The task: find, among 13 films with (110) faces, a crystal whose electron affinity is 2.98 eV, within 0.09 eV. Each candidate gets its own HSE06@PBE calculation in GPAW 26.7.0. The calculations start from crystal structures that PBEsol has already relaxed. The next table collects the band gap for each candidate, as found in earlier calculations.

| candidate | crystal structure | film | band gap (eV) |
|---|---|---|---|
| CdTe(110) | zinc blende | 13.8 Å | 1.96 |
| BaTe(110) | – | 10 Å, Ba at the surface | 2.25 |
| ZnSe(110) | zinc blende | 8.0 Å | 2.91 |
| GaAlN2(110) | P4/mmm | 10.4 Å | 1.84 |
| Sn2IF3(110) | Cmcm | 8.1 Å | 3.50 |
| CsCl(110) | CsCl type | 8.6 Å | 5.56 |
| SnC(110) | zinc blende | 5.3 Å, H-capped | 3.06 |
| NaLaS2(110) | I4_1/amd | 8.1 Å | 3.62 |
| ZnS(110) | zinc blende | 3.8 Å | 3.99 |
| GaP(110) | zinc blende | 15.4 Å | 1.75 |
| GaAs(110) | zinc blende | 10.1 Å | 1.31 |
| MgSe(110) | zinc blende | 12.6 Å | 3.67 |
| GeS2(110) | I-42d | 7.9 Å | 3.03 |

The choice follows a trend seen in earlier results for films with (110) faces. Those with a larger band gap mostly have a smaller electron affinity.

1. The first candidate is GeS2(110). It gives 4.35 eV.
2. That is too high, so we turn to a crystal with a larger band gap: ZnS(110), with 3.99 eV. It gives 2.92 eV.

This crystal meets the requirement, and we end the search.